Share of P replaced by As required for a given shear modulus of InP (zinc blende)

The question is which share of P replaced by As gives InP (zinc blende) a shear modulus of 17.06 GPa, allowing 0.70 GPa. It is settled by GFN1-xTB calculations in tblite. Of all possible settings, only 0, 25, 50, 75 and 100 % are covered by calculations.

A first calculation at 100 % returns 12.92 GPa. Too low a value at the very first setting, which lies at one end of the range, leaves settings on one side only. Of these, 50 % is tried next and gives 18.42 GPa. Since the results at 50 % and 100 % lie on either side of the target, 75 % is tried next, giving 14.98 GPa. The search ends without a match. The target of 17.06 GPa falls between the results for 50 % and 75 %, two neighbouring settings, and neither is within the tolerance. 50 % is closer, with 18.42 GPa, and a straight line between the results meets the target at about 60 %.